Target for this search: a formation energy of −0.78 eV/atom, within 0.09 eV/atom, among 10 crystals that contain yttrium. The candidates are calculated one by one with PBE in VASP.

The candidates and their mean nearest-neighbour distance, as obtained in earlier calculations, are as follows.

```
candidate       structure  mean nearest-neighbour distance (Å)
Y2InN3               C2/c                                2.406
Y2ScInN4             C2/m                                2.345
RbYHf2O6           P4/mmm                                2.206
YAl2GaO6               R3                                1.950
YAgPb               P-62m                                3.008
YGa2InN4             Pmm2                                2.185
YPdGe        half-Heusler                                2.784
Y2GaInO6            P-6m2                                2.084
YSc2Al2GaN6            C2                                2.099
Y2Sc3GaN6              R3                                2.098
```

For crystals that contain yttrium, previous results indicate that the formation energy is mostly higher when the mean nearest-neighbour distance is larger. This is used to order the candidates.

The search began with Y2ScInN4. Its formation energy came out as −1.23 eV/atom. Too low. Following the rule of thumb, Y2InN3 was chosen next for its larger mean nearest-neighbour distance of 2.406 Å, and it gave −1.04 eV/atom. The value lies below the target. The next calculation was for YPdGe, which has a larger mean nearest-neighbour distance (2.784 Å), and the result was −0.77 eV/atom. This identifies the crystal in question, and no further candidates were examined.